The question here is the pressure at which Lu2Ge2O5 (P-3m1) attains a lattice parameter a of 3.404 Å, within 0.002 Å, and it is answered by calculations with SevenNet-0 in SevenNet 0.13.0. Runs could be performed at 0, 3, 6, 9 and 12 GPa and at no other settings.

At 12 GPa, the first run yields 3.354 Å.

Here the value was too low, and pressure usually shortens the lattice parameters. The next setting chosen on that basis was 6 GPa, giving 3.379 Å.

A straight line through the last two runs reaches the target at about 0.0 GPa. The nearest available setting is 0 GPa, which gives 3.403 Å.

Since this is within the tolerance of the target value, the search was complete after three runs.